We go through 9 crystals of space group P3m1 one at a time, computing the minimum direct gap with HSE06@PBE in GPAW 26.7.0, until one lands within 0.1 eV of 2.3 eV. We take structures that were relaxed beforehand with PBE, not with the method of these calculations. For guidance we list the known mean atomic mass of each candidate:

```
candidate    mean atomic mass (u)
ZnS                          48.7
ZnHgSeS                      94.3
Na3Li3P2                     19.0
MgZn5Hg2Te8                 110.8
Al2GaAs3                     58.1
ZnBeSe2                      58.1
MgZn2Se3                     65.3
Al2InSb3                     89.0
La5AlO9                      57.7
```

The choice follows a trend from earlier results: in crystals of space group P3m1, the mean atomic mass and minimum direct gap mostly move in opposite directions, so a higher mean atomic mass points to a smaller minimum direct gap.

We begin the search at ZnS, which yields 3.2 eV. The result lies above the target. Next is MgZn2Se3, whose mean atomic mass is higher (65.3 u), and it yields 2.3 eV. This is the crystal we want, and the search ends.